### Matching a wanted elastic constant C12 within a set of crystals that contain ruthenium

We want to find, among 14 crystals that contain ruthenium, a crystal whose elastic constant C12 is 65 GPa, allowing 7 GPa. The elastic constant C12 is calculated for one candidate after another with SevenNet-l3i5 in SevenNet. Earlier calculations give the formation energy of each candidate, as listed below.

```
candidate	formation energy (eV/atom)
Zn3Ru2 (P4_132)	-0.0921
HfRuSi (half-Heusler)	-0.4606
Ru4SiPb (P-6m2)	0.2858
Al3NiRu (I4mm)	-0.6273
RuMoSi (half-Heusler)	-0.2928
GaRu3 (P6_3/mmc)	0.0204
Co2RuSi6 (P-3m1)	-0.4444
Sr2RuPbO6 (P4/mmm)	-1.6362
PtRhRu2 (I4/mmm)	0.0429
PdRu2Si3 (P4mm)	-0.4448
CoRuSi2Sb2 (R3m)	-0.2933
Cr2FeRuN (P4/mmm)	-0.1527
CdNi2Ru (Heusler)	0.2607
YGaRu3Bi (P-6m2)	-0.0823
```

Among crystals that contain ruthenium, a higher formation energy has mostly gone with a higher elastic constant C12 in earlier results. We use this to decide which candidate to try.

The first candidate is Al3NiRu, and its elastic constant C12 comes out as 133 GPa.

We are above the target, so we move to a lower formation energy and take Sr2RuPbO6 (-1.6362 eV/atom). The result is 70 GPa.

This crystal satisfies the requirement, and we can stop after two runs.